# Setting the volume per atom of SiGeO4 (C2) through the pressure

Which pressure brings the volume per atom of SiGeO4 (C2) to 12.297 Å³? We accept anything within 0.200 Å³. To find out, we run PBEsol in the unnamed code. There are runs at 0, 3, 6, 9 and 12 GPa. Those are the only settings we can use.

The first run is at 0 GPa. It gives 15.600 Å³. The value came out too high. What we know is that pressure lowers the volume per atom. So 3 GPa is the sensible next step. It gives 13.919 Å³. Use the last two points for a linear estimate. That gives about 5.9 GPa. The available setting nearest to it is 6 GPa, with 12.949 Å³. The last two runs define a straight line. That line reaches the target around 8.0 GPa. So we go to 9 GPa, which gives 12.269 Å³. That is close enough to the target. The search took four runs.